The target is a density of 5.390 g/cm³, with a tolerance of 0.200 g/cm³. We compute candidates from 13 crystals that contain copper one after the other, using PET-OMat-S in UPET 0.3.1. We start from the mean atomic mass, which is known for all candidates:

| candidate | mean atomic mass (u) |
|---|---|
| InCuAu2Sn2 (Immm) | 135 |
| CuAg3Sn2 (Immm) | 104 |
| NiCu2Sn (Pmmn) | 76 |
| MgCdCu2O4 (R3m) | 41 |
| MgCuSe2 (Pmn2_1) | 61 |
| CoCu2GeS4 (I-42m) | 48 |
| InCuSn2 (P-6m2) | 104 |
| GaCuSeS (P3m1) | 61 |
| Cu2HgSnS4 (I-4) | 72 |
| Al2Ni3Cu3 (Pmm2) | 53 |
| VNiCu (Imm2) | 58 |
| HfAlCu (half-Heusler) | 90 |
| TiCuSn (P6_3mc) | 77 |

For crystals that contain copper, earlier results link a higher mean atomic mass with a higher density in most cases. The next choice relies on this.

1. For InCuAu2Sn2, the first candidate, we obtain a density of 10.691 g/cm³.
2. To lower the result, we pick MgCuSe2, whose mean atomic mass is lower at 61 u. The calculation gives 4.295 g/cm³.
3. Too low. Next comes NiCu2Sn, with a higher mean atomic mass of 76 u. We obtain 9.153 g/cm³.
4. Since the result is too high, we go to a lower mean atomic mass: Cu2HgSnS4, at 72 u, gives 5.452 g/cm³.

That is within the tolerance, so the search has found its crystal.